The question here is at which biaxial strain in the (0001) plane the density of MnS (R-3m) reaches 4.60 g/cm³, within 0.02 g/cm³, and calculations with PET-OMat-S in UPET 0.3.1 are used to answer it. Runs are possible at no settings other than 0, +1.2, +2.4 and +3.6 %, so the question can be answered only to within the spacing of this set.

A first calculation at 0 % yields 4.70 g/cm³. It is known that stretching a crystal usually lowers its density. With the current value too high, this fixes the side on which the search must continue, and the run with +2.4 % returned 4.49 g/cm³.

The last two runs, joined by a straight line, suggest that the target is reached at about +1.1 %. We therefore take +1.2 %, the nearest setting, and obtain 4.61 g/cm³. That is close enough to 4.60 g/cm³, so no further run is needed.